Which share of Ge replaced by Ga puts the lattice parameter a of WMoSi2Ge2 (P4mm) at 3.2500 Å, allowing 0.0006 Å either way? Runs with PBEsol in GPAW 26.7.0 provide the answer. The calculations could be run only at 0, 6.25, 12.5 and 25 %.

The search begins at 25 %, which gives 3.2411 Å. Starting at one end of the range gave a value below the target. The search can now only go in one direction. It continues with 12.5 %. The result there is 3.2468 Å. The last two runs define a straight line. It hits the target at roughly 5.5 %. At 6.25 %, the nearest setting, the value is 3.2489 Å. The value moved toward the target but did not reach it. The next run, at 0 %, goes further. It gives 3.2518 Å. Here the search comes up empty. The target of 3.2500 Å falls between the results of the neighbouring settings 0 % and 6.25 %. Neither one is close enough. 6.25 % comes nearest, with 3.2489 Å. Interpolating in a straight line suggests the target would be reached at about 3.9 %.